Control of the density of FeRuS4 (P2/m) by way of the biaxial strain in the (010) plane

For FeRuS4 (P2/m), the density is to be brought to 5.58 g/cm³, within 0.01 g/cm³, by varying the biaxial strain in the (010) plane. Calculations with PBEsol in VASP supply the values. Only the settings 0, +0.5, +1 and +1.5 % can be computed.

Run one is made at +1.5 % and gives 5.50 g/cm³. The current result is too low, and stretching a crystal usually lowers its density. This points to +1 % as the next setting. The run there gives 5.54 g/cm³.

A straight line through the last two runs reaches the target at about +0.50 %. The nearest available setting is +0.5 %, which gives 5.58 g/cm³. With the target at 5.58 g/cm³, the result falls within the tolerance. The search therefore stops.